At which share of I replaced by H does the transverse speed of sound of KI (rock salt) reach 1.56 km/s, within 0.07 km/s? We answer this with a series of PET-OMAD-S calculations in UPET 0.3.1. Because the runs could be performed only at 0, 25, 75 and 100 %, the search for the wanted value is restricted to these settings.

The first run, at 75 %, gives 2.25 km/s. Since the value is too high and one point gives no direction, we try 100 % next, which yields 2.67 km/s. From the last two runs, a linear estimate puts the target at roughly 34 %. At 25 %, the closest setting available, the result is 1.56 km/s. This lies within the tolerance, so the search ends here.